Ga3In3SbAs5 (Pm): the share of As replaced by P needed for a target transverse speed of sound

For Ga3In3SbAs5 (Pm), the share of As replaced by P is sought that brings the transverse speed of sound to 2.57 km/s, within 0.01 km/s, using PET-OMat-S calculations in UPET 0.3.1. No setting other than 20, 60, 80 and 100 % can be run.

At 60 %, the first run yields 2.55 km/s. One run cannot show the direction for a value below the target. A run at 100 % is added and gives 2.70 km/s. The results at 60 % and 100 % bracket the target. A run at 80 % gives 2.62 km/s. The search ends without a match. The neighbouring settings 60 % and 80 % give results on either side of 2.57 km/s, both outside the tolerance. 60 % comes closest, with 2.55 km/s. Linear interpolation puts the target at about 66 %.